# Finding the thickness of a film with (110) faces that gives MgZnO2 (P4/mmm) a desired electron affinity

The question here is at which thickness of a film with (110) faces the electron affinity of MgZnO2 (P4/mmm) reaches 3.099 eV, within 0.006 eV. Calculations with LDA in SIESTA 5.4.2 are used to answer it. Calculations are available only at the following settings: 4.2, 6.4, 8.5 and 10.6 Å.

We begin at 6.4 Å and obtain 3.069 eV.

Since the result is too low and one point says nothing about the trend, we add a run at 4.2 Å. It gives 3.102 eV. That is close enough to the target of 3.099 eV, and the search stops.